Using TPSS in VASP 6.6.1, we calculate the volume per atom of candidates from a set of 14 crystals of space group Cm, one at a time, until one lies within 0.70 Å³ of 24.91 Å³.

We already know the mean atomic mass of all candidates. Here it is:

| candidate | mean atomic mass (u) |
|---|---|
| Ga3InO6 | 42.0 |
| Y2SiGeO7 | 35.5 |
| Zr3Hf3CN5 | 74.3 |
| GaIn2N3 | 56.9 |
| GeC7 | 19.6 |
| B3AsPN | 25.4 |
| GaIn5Sb3As3 | 102.8 |
| Ta2Nb4AsP5 | 80.3 |
| ScGa3O6 | 35.0 |
| Al6Co2RhRu3 | 57.2 |
| Al2In4As3P3 | 69.2 |
| ScAl3O6 | 22.2 |
| Ga5As4P | 67.9 |
| In5As4P | 90.5 |

For crystals of space group Cm, earlier results suggest that the mean atomic mass and the volume per atom rise together: a higher mean atomic mass mostly means a larger volume per atom. The choice of candidate follows this rule.

The first candidate is GaIn5Sb3As3, and its volume per atom comes out as 31.38 Å³. To bring the result down, we choose Ta2Nb4AsP5, whose mean atomic mass of 80.3 u is lower. Its result is 16.10 Å³. Drawing a straight line through the last two points, we expect the target near a mean atomic mass of 93.3 u. We pick In5As4P (90.5 u), the nearest remaining, and get 28.66 Å³. The search stops here with no hit. Judging from the results and the selection rule, the mean atomic mass of the wanted crystal should lie between 80.3 u and 90.5 u, and no candidate left on the list has a mean atomic mass in that window. For reference, the nearest value came from In5As4P: 28.66 Å³.